## The volume per atom of ScAlGa2N4 (P-42m) as a function of pressure

We ask at which pressure the volume per atom of ScAlGa2N4 (P-42m) reaches 11.425 Å³, within 0.050 Å³, and answer with SevenNet-0 calculations in SevenNet. Runs are available at 0, 4, 8, 12 and 16 GPa and at no other setting.

Our first run uses 0 GPa and returns 12.147 Å³. With the value too high, the study turns to the side that the physics favours, because pressure lowers the volume per atom. It runs 8 GPa and obtains 11.633 Å³. Drawing a straight line through the last two results places the target near 11.2 GPa. We take 12 GPa, the nearest setting we can use, and obtain 11.411 Å³. With this the search reaches 11.425 Å³ within the tolerance and stops.

We collect all runs in the following table, in the order in which they are made.

| pressure (GPa) | volume per atom (Å³) |
|---|---|
| 0 | 12.147 |
| 8 | 11.633 |
| 12 | 11.411 |